Setting the biaxial strain in the (0001) plane to reach a target volume per atom in HfAl2 (P6_3/mmc)

We sought the biaxial strain in the (0001) plane at which the volume per atom of HfAl2 (P6_3/mmc) reaches 17.08 Å³, within 0.05 Å³. The volume per atom was calculated with PBEsol in GPAW. Only 0, +1, +2 and +3 % are available as settings for the runs.

The run at 0 % gives 16.98 Å³.
It is known that stretching a crystal usually gives it more volume. The result so far was too low, so the next setting was +1 %. This gave 17.23 Å³.
No available setting reaches 17.08 Å³ within the tolerance. The two neighbouring settings 0 % and +1 % give results on either side of it. Of these, 0 % is closer, with 16.98 Å³. Linear interpolation places the target at about +0.4 %.